We look for the biaxial strain in the (100) plane that brings the maximum zone-centre phonon frequency without LO shift of CrF2 (P2_1/c) to 353.1 cm⁻¹ (tolerance 3.0 cm⁻¹), calculating with CHGNet 0.3.0+D3(BJ) in the chgnet package. Only the settings -1.2, 0, +1.2 and +2.4 % are available for runs.

We start at 0 % and obtain 376.1 cm⁻¹. The result lies above the target. To find the direction, a second run at +1.2 % follows, giving 381.7 cm⁻¹. The result moved away from the target, and the next run goes the other way, to -1.2 %. It gives 351.2 cm⁻¹. That is close enough to the target of 353.1 cm⁻¹, and no further runs are needed. Exactly 353.1 cm⁻¹ would need about -1.11 %, interpolated from the runs.